**Which of the crystals that contain zinc has the wanted band gap**

Here is a search problem. Which of these 9 crystals that contain zinc has a band gap of 0.9 eV to within 0.1 eV? We answer it with the unnamed plane-wave code at the HSE06+D3(BJ)-ATM level, one candidate after another. Keep in mind that the geometries come from an earlier relaxation with PBEsol. To guide the choice, we use the mean atomic mass, which is known for all candidates:

| candidate | mean atomic mass (u) |
|---|---|
| Ti2ZnCdO6 (R3) | 36.95 |
| TiZnO3 (R-3) | 32.25 |
| MgZn2Cd3O6 (P3m1) | 49.02 |
| Zn3CdS4 (Amm2) | 54.60 |
| ScZnAlO4 (R3m) | 28.76 |
| Zn5Se2S3 (Cm) | 58.10 |
| MgZnCdO3 (P3m1) | 41.68 |
| ZnO (wurtzite) | 40.69 |
| Zn3HgTeS3 (Cm) | 77.56 |

Among crystals that contain zinc, a higher mean atomic mass has mostly gone with a smaller band gap in earlier results, which tells us where to look.

Starting with ZnO, we get 2.5 eV. Since the result exceeds the target, the next candidate has a higher mean atomic mass. This is Zn5Se2S3 (58.10 u), which gives 2.9 eV. Contrary to what we expected, Zn5Se2S3 is further from the target. Clearly, more than the mean atomic mass matters. Since the result exceeds the target, the next candidate has a higher mean atomic mass. This is Zn3HgTeS3 (77.56 u), which gives 0.9 eV. That matches the target of 0.9 eV, so the search ends with this crystal.